We sought which of 15 crystals of space group P-62m has an elastic constant C33 of 208 GPa, within 20 GPa, calculating the elastic constant C33 one candidate at a time with PET-MAD-S 1.6 in UPET.

The following table collects the mean nearest-neighbour distances of the candidates, which are known from earlier calculations.

| candidate | mean nearest-neighbour distance (Å) |
|---|---|
| Ta5NbN6 | 2.08 |
| TaAs | 2.53 |
| Zr3VRu3Si2 | 2.60 |
| YAgSi | 2.79 |
| Ga2InAu3C3 | 2.08 |
| Sc6VTe2 | 2.86 |
| Na2V3TeS6 | 2.45 |
| Y3SiF5 | 2.31 |
| Ti3In3Ir2 | 2.76 |
| TaNb4VN6 | 2.20 |
| NaScAg2As2 | 2.75 |
| Ca3Ag3As2P | 2.81 |
| Ga2InAg3C3 | 2.08 |
| TiRuC | 2.28 |
| Y3CF5 | 2.29 |

The choice among the candidates is guided by earlier results for crystals of space group P-62m, in which a larger mean nearest-neighbour distance mostly came with a lower elastic constant C33. The first candidate is Ga2InAg3C3, with a calculated elastic constant C33 of 252 GPa. With the result above the target, we turned to TaNb4VN6, whose mean nearest-neighbour distance of 2.20 Å is larger, and found 670 GPa. Contrary to the rule of thumb, the result for TaNb4VN6 moved away from the target, which shows that the mean nearest-neighbour distance alone does not determine the outcome. As the result is too high, Sc6VTe2 was taken next because of its larger mean nearest-neighbour distance, 2.86 Å, and it gives 71 GPa. On a linear estimate, the target should be met at a mean nearest-neighbour distance near 2.71 Å. NaScAg2As2, with a mean nearest-neighbour distance of 2.75 Å, is the nearest of the remaining crystals and gives 81 GPa. With the result below the target, we turned to TaAs, whose mean nearest-neighbour distance of 2.53 Å is smaller, and found 196 GPa. Since this lies within the tolerance, this crystal is the one that was looked for, and five runs were needed in all.